At what shear strain between [100] and [001] does the minimum direct gap of YPO4 (I4_1/amd) come to 5.978 eV within 0.005 eV? I determined this with PBEsol calculations in the unnamed code. The available runs cover 0, +2.25, +4.5 and +6.75 % and nothing in between.

The run at 0 % comes out at 6.068 eV.

My first run used a setting at one end of the available range, and the value came out too high. That left only the settings on one side. I ran +2.25 % next, and it gave 6.058 eV.

Since the last step fell short, I continue to +4.5 % and get 6.026 eV.

By a linear estimate from the last two runs, the target lies near +7.9 %. I run the closest available setting, +6.75 %, and get 5.977 eV.

This result meets the target within the tolerance, and four runs were enough.

All runs described above are listed below in the order I made them.

| strain (%) | minimum direct gap (eV) |
|---|---|
| 0 | 6.068 |
| 2.25 | 6.058 |
| 4.5 | 6.026 |
| 6.75 | 5.977 |